### Targeting a specified in-plane stress in ZrO2 (P2_1/c) through control of biaxial strain in the (010) plane

This search seeks the biaxial strain in the (010) plane for which ZrO2 (P2_1/c) has an in-plane stress of -3.73 GPa, with a tolerance of 0.40 GPa. Each run is a PBEsol calculation performed in VASP. Calculations are available only at the following settings: -1.6, -0.8, +0.8 and +1.6 %.

Starting at +0.8 %, one obtains 1.93 GPa. The result up to this point is too high. Given that more stretching needs more tensile stress, the setting -1.6 % is examined next. It gives -3.83 GPa.

With this result inside the tolerance, the search is complete after two runs. An interpolation between runs places the exact value of -3.73 GPa at approximately -1.558 %.